# Which of the crystals of space group Pmm2 has the wanted minimum direct gap

The minimum direct gap is to be 0.57 eV, within 0.10 eV, for one of 10 crystals of space group Pmm2. Candidates are calculated singly with PBE, using SIESTA.

The following table lists the formation energy for each candidate, taken from earlier calculations.

| candidate | formation energy (eV/atom) |
|---|---|
| KLaTi2O6 | -3.2487 |
| Sr2ZrHfO6 | -3.4796 |
| KLaZr2O6 | -3.3719 |
| SrCaHf2O6 | -3.3712 |
| MgCdSeS | -1.0001 |
| KLaHf2O6 | -3.4306 |
| NaZn2TlF6 | -2.4042 |
| AlGaSbP | -0.2790 |
| Al2In2Sb3As | -0.1810 |
| Cd8Te6SeS | -0.4549 |

For crystals of space group Pmm2, earlier results show the minimum direct gap is mostly smaller where the formation energy is higher. That points the way.

1. First, NaZn2TlF6: 4.40 eV.
2. Too high, so Al2In2Sb3As is tried next, with its higher formation energy of -0.1810 eV/atom. Result: 0.19 eV.
3. Linearly, the target corresponds to a formation energy of about -0.3817 eV/atom. Among the remaining crystals, Cd8Te6SeS, with -0.4549 eV/atom, is nearest. It gives 0.55 eV.

We have found the crystal matching 0.57 eV, after three runs.